A target change in volume per atom among point defects in crystals that contain sulfur

Suppose we want a crystal with a change in volume per atom of −5.20 %, give or take 0.20 %, among 15 point defects in crystals that contain sulfur. We calculate the change in volume per atom of the candidates one by one with PBE+D3(BJ), using VASP 6.6.1.

For each candidate, the distance to the site's neighbours is known from previous calculations. These values are collected here.

```
candidate,crystal structure,defect,mean distance to neighbours (Å)
TiSn2S6,P-3m1,"Sb-doped, cell of 36 atoms",2.58
ZrPdWS6,Cm,"Se-doped, cell of 27 atoms",2.62
VMoSeS3,P3m1,"Fe-doped, cell of 24 atoms",2.29
ZrS2,CdI2 type,"Nb-doped, cell of 27 atoms",2.48
HfS2,CdI2 type,"Cl-doped, −3% biaxial strain in the (0001) plane, cell of 27 atoms",2.63
HfReSe2S2,P-6m2,"Br-doped, cell of 24 atoms",2.72
Ta2Se3S,P3m1,"I-doped, cell of 24 atoms",2.83
ZrHf2SnS8,P2/m,"Ta-doped, cell of 24 atoms",2.48
MoTeS,P-3m1,"Bi-doped, cell of 24 atoms",2.86
Mo4TeSe3S4,P3m1,"In-doped, cell of 36 atoms",2.84
Ga3InSe3S,P3m1,"Sn-doped, cell of 32 atoms",2.64
ZrWS4,P-6m2,"V-doped, cell of 24 atoms",2.37
VMoSe3S,P3m1,"16.7% P, −1% biaxial strain in the (0001) plane",2.27
ZrGeSeS3,P3m1,8.33% P,2.55
Ga2In2Se3S,P3m1,8.33% As,2.44
```

A useful guide here comes from earlier results for point defects in crystals that contain sulfur. In these, a larger distance to the site's neighbours is mostly found together with a larger change in volume per atom, and we chose candidates accordingly. Our first choice is In-doped Mo4TeSe3S4, with a calculated change in volume per atom of 1.70 %. We need to bring the value down, so the next crystal should have a smaller distance to the site's neighbours. We pick Fe-doped VMoSeS3 (2.29 Å) and get −1.34 %. That lies above the target, so we move to VMoSe3S with 16.7% P, which has a smaller distance to the site's neighbours of 2.27 Å. The calculation gives −5.28 %. This is the crystal we were looking for, so the search ends here after three runs.